Which of 9 crystals of space group R-3m that contain nitrogen reaches a transverse speed of sound of 5.1 km/s, within 0.1 km/s? To answer this, the transverse speed of sound is calculated with PBE in VASP 6.6.1, one candidate after another.

The mean atomic mass of each candidate is already known and is listed in the table below.

| candidate | mean atomic mass (u) |
|---|---|
| Sc3InN4 | 38 |
| ScAlN2 | 25 |
| Sc3AlN4 | 27 |
| MgGeN2 | 31 |
| InAlN2 | 42 |
| ZnSiN2 | 30 |
| Sc3GaN4 | 33 |
| GaAlN2 | 31 |
| Sc4AlN5 | 28 |

Previous results for crystals of space group R-3m that contain nitrogen suggest an opposing trend: where the mean atomic mass is higher, the transverse speed of sound is mostly lower, and the search draws on this.

The first candidate is Sc3InN4, and its transverse speed of sound is calculated to be 4.8 km/s. This falls short of the target, and the search therefore turns to a crystal with a lower mean atomic mass, namely MgGeN2 (31 u). Its result is 5.1 km/s. This is accordingly the crystal that the search set out to find.